We want to find the strain along [010] under uniaxial stress that brings the transverse strain of MoB (Cmcm) to 0.467 %, give or take 0.050 %, using r2SCAN in the unnamed code. Runs can be done at -1.6, -0.8, +0.8 and +1.6 %, but not at any setting in between or beyond.

We start at +0.8 % and get −0.224 %.
The value we have is too low, and we know that a crystal that is stretched in one direction usually shrinks across it. That points us to −1.6 %. This run gives 0.459 %.
That is close enough to the target of 0.467 %, so the search ends after two runs.